Calculations with PBE in VASP are used to find out which biaxial strain in the (010) plane brings the in-plane stress of Sr2MgB2O6 (C2/m) to -1.56 GPa, to within 0.30 GPa. Calculations can only be carried out at the following settings: -1.5, -0.75, +0.75 and +1.5 %.

The first run, at +0.75 %, gives 1.38 GPa.

The current result is too high. From physics it is known that more stretching needs more tensile stress. Following this, the next run used -0.75 % and gave -1.55 GPa.

With this value inside the tolerance, the search is finished.